We seek a crystal among 11 crystals of space group P4mm with a band gap of 0.8 eV, within 0.1 eV. The band gap is computed for one candidate at a time. The calculations use rSCAN in VASP. A separate relaxation with rev-vdW-DF2 gave the crystal structures. For every candidate, the mean atomic mass is already known. It is listed below.

| candidate | mean atomic mass (u) |
|---|---|
| MgSn5O6 | 59.5 |
| AlBiO3 | 56.8 |
| CdSnS2 | 73.8 |
| PbSnS2 | 97.5 |
| RuBiO3 | 71.6 |
| MgSnS2 | 51.8 |
| CdPbO2 | 87.9 |
| BiFeO3 | 62.6 |
| HgSnS2 | 95.9 |
| CdSnO2 | 65.8 |
| Cd7SnSe6S2 | 90.2 |

Earlier results for crystals of space group P4mm show a pattern. Those with a higher mean atomic mass mostly have a smaller band gap. This guides the choice. The first candidate is PbSnS2. Its band gap comes out as 0.6 eV. The value falls short of the target. We pick a lower mean atomic mass. HgSnS2 has 95.9 u and yields 0.0 eV. HgSnS2 breaks the rule of thumb. Its result moved away from the target. The mean atomic mass does not settle the matter alone. We keep searching. Since the result is too low, the next candidate has a lower mean atomic mass. It is RuBiO3, whose mean atomic mass is 71.6 u. The calculation gives 0.0 eV. The value is too low. We choose AlBiO3, whose mean atomic mass is lower, at 56.8 u. It returns 2.3 eV. A straight line through the last two results puts the target at a mean atomic mass of about 66.5 u. Among those left, CdSnO2 comes nearest, at 65.8 u. It gives 0.8 eV. This crystal is the one we were looking for. The search ends.